Matching a prescribed minimum direct gap within a set of crystals that contain sulfur

Which of 14 crystals that contain sulfur has a minimum direct gap of 0.4 eV, within 0.1 eV, is settled here by calculating the candidates one after another with PBEsol in Elk. Before these calculations, all structures were relaxed with PBE.

Listed below is the mean atomic mass of each candidate, which is already known.

```
candidate	mean atomic mass (u)
Sc2BeP2S (P-6m2)	32
PbS (rock salt)	120
Cd2SeS (P-4m2)	84
MgCdS2 (R3m)	50
KYS2 (R-3m)	48
Zn3CdSe2S2 (P3m1)	66
Ag3SI (R32)	97
Ag3SI (R3)	97
CdS (P6_3mc)	72
Pb4Se3S (Pm-3m)	137
ZnS (wurtzite)	49
CdZnS2 (P3m1)	60
Cd4SeS3 (P3m1)	78
Na3SI (R3m)	46
```

Within crystals that contain sulfur, earlier results show that the minimum direct gap is mostly smaller where the mean atomic mass is higher. This tendency guides the selection.

A first calculation for Sc2BeP2S yields 1.0 eV.

With the value too high, MgCdS2 follows, having a higher mean atomic mass of 50 u. It gives 1.7 eV.

Contrary to expectation, the value for MgCdS2 moves away from the target. Clearly mean atomic mass is not the only factor, and the search continues. Next comes Ag3SI (R3), chosen for its higher mean atomic mass of 97 u because the last result was too high, and it yields 0.8 eV.

According to a linear estimate from the last two results, the target lies at a mean atomic mass of about 118 u. Among those left, PbS is nearest (120 u) and gives 0.4 eV.

Here the tolerance is met, and this crystal is the one that was looked for.